For Na2Se (antifluorite), we look for the biaxial strain in the (110) plane that gives a band gap of 1.851 eV within 0.007 eV, using PBEsol+SOC calculations in GPAW. We first relax all structures with PBEsol and then run the calculations on them. Runs are possible only at -1, 0, +1 and +2 %, and the search therefore stays within this set.

We begin with a run at 0 %. It gives 1.902 eV.
This is too high, and one run does not show which way to go, so we make a second run at +1 %. It gives 1.849 eV.
The value falls within the tolerance. We stop the search.
Interpolating between the runs, we place exactly 1.851 eV at about +0.96 %.